Target: an effective hole mass of 0.217 mₑ, within 0.030 mₑ. Candidates: 11 crystals of two elements. Each is calculated in turn with LDA in FLEUR. Structures were relaxed with r2SCAN+D3(BJ) before these calculations.

The table below gives the band gap of every candidate. These values come from earlier calculations.

```json
[
  {"candidate": "SnS2", "structure": "P6_3mc", "band gap (eV)": 1.08},
  {"candidate": "SnS2", "structure": "CdI2 type", "band gap (eV)": 1.24},
  {"candidate": "HfS2", "structure": "CdI2 type", "band gap (eV)": 0.86},
  {"candidate": "MoSe2", "structure": "P6_3/mmc", "band gap (eV)": 0.80},
  {"candidate": "WS2", "structure": "R3m", "band gap (eV)": 0.96},
  {"candidate": "GaSe", "structure": "R3m", "band gap (eV)": 0.73},
  {"candidate": "HfSe2", "structure": "CdI2 type", "band gap (eV)": 0.34},
  {"candidate": "MoS2", "structure": "R3m", "band gap (eV)": 0.82},
  {"candidate": "SnSe2", "structure": "CdI2 type", "band gap (eV)": 0.48},
  {"candidate": "Bi2Te3", "structure": "R-3m", "band gap (eV)": 0.34},
  {"candidate": "HfS2", "structure": "P6_3mc", "band gap (eV)": 0.95}
]
```

For crystals of two elements, band gap and effective hole mass mostly rise together: a larger band gap, a larger effective hole mass. This guides which candidate comes next.

1. The first candidate is HfS2 (P6_3mc). Its effective hole mass is 0.744 mₑ.
2. The result is above the target. GaSe has a smaller band gap (0.73 eV) and is tried next. It gives 0.211 mₑ.

That matches 0.217 mₑ. Search done after two runs.